### Share of In replaced by Ga and the bulk modulus of InAs (zinc blende)

This section asks one question. What share of In replaced by Ga gives InAs (zinc blende) a bulk modulus of 59.82 GPa, within 0.60 GPa? Runs with PBEsol in VASP 6.6.1 settle it. The calculations can be done at 0, 25, 50, 75 and 100 % only.

The first run, at 25 %, gives 58.51 GPa.

This lies below the target. To learn which way to go, a second run follows at 0 %. It yields 55.84 GPa.

The direction was wrong. A run at 50 %, on the other side, gives 61.55 GPa.

No setting meets the target of 59.82 GPa. It falls between the results for 25 % and 50 %, which are neighbours. Both miss the tolerance. 25 % comes closest, at 58.51 GPa. Linear interpolation places the target near 36 %.

The runs are collected below in the order in which they were done.

| share replaced (%) | bulk modulus (GPa) |
|---|---|
| 25 | 58.51 |
| 0 | 55.84 |
| 50 | 61.55 |